Locating a chosen formation energy within crystals that contain scandium

Which of 11 crystals that contain scandium has a formation energy of −1.6717 eV/atom, within 0.0500 eV/atom? To answer this, I calculated the formation energy of one candidate after another with r2SCAN in GPAW 26.7.0. For all candidates, the mean atomic mass is known beforehand. The values are listed below.

```
candidate,structure,mean atomic mass (u)
ScP2S4I,P4/mmm,45
Sc5AlInN7,Cm,33
ScAgSn,half-Heusler,91
ScBr2,fluorite,68
Sc2AlIn3N6,C2/m,45
YSc4AlIn2N8,C2/m,40
Y2ScAlInN5,Imm2,43
ScHfGa4,Pmma,84
Y2Sc4AlIn3N10,C2,43
Rb2ScTlCl6,P4/mmm,63
ScPt3B,Pm-3m,128
```

In earlier results for crystals that contain scandium, the ones whose mean atomic mass is higher mostly have a formation energy that is higher. This trend, which I apply only within crystals that contain scandium, guided the choice.

1. Starting with YSc4AlIn2N8, I obtain −1.3852 eV/atom.
2. Because this is too high, I picked Sc5AlInN7 next, with a lower mean atomic mass (33 u). The calculation yields −1.6862 eV/atom.

With this result, the crystal meets the target value −1.6717 eV/atom, and no further candidates were needed.